**The minimum direct gap of crystals of three elements and the choice of a crystal**

The search covers 12 crystals of three elements, with a minimum direct gap of 1.005 eV, within 0.200 eV, as the aim. One candidate at a time is calculated with vdW-DF in SIESTA 5.4.2. All structures used here had previously been relaxed with PBEsol.

For all candidates, the mean atomic mass is known in advance:

| candidate | mean atomic mass (u) |
|---|---|
| VAlO4 (I4_1/a) | 24 |
| Ga3AlN4 (Cm) | 37 |
| ZrTiSe4 (P-4m2) | 76 |
| Mg4Sb2O (I4/mmm) | 51 |
| Al3InO6 (R3) | 29 |
| Al3GaO6 (R3) | 25 |
| AlGaO3 (R3c) | 29 |
| MgSiO3 (C2/m) | 20 |
| K4PdPt (R-3m) | 76 |
| ZrTiO4 (P-4m2) | 34 |
| SiGeO4 (P2_1) | 27 |
| YScN2 (C2/m) | 40 |

Earlier results for crystals of three elements show that those with a higher mean atomic mass mostly have a smaller minimum direct gap. The choice of candidate follows this rule.

Starting with Al3GaO6, the result is 5.114 eV. Since the result is too high, K4PdPt is taken next, with its higher mean atomic mass of 76 u. It gives 1.013 eV. With this value inside the tolerance, the search is complete after two runs.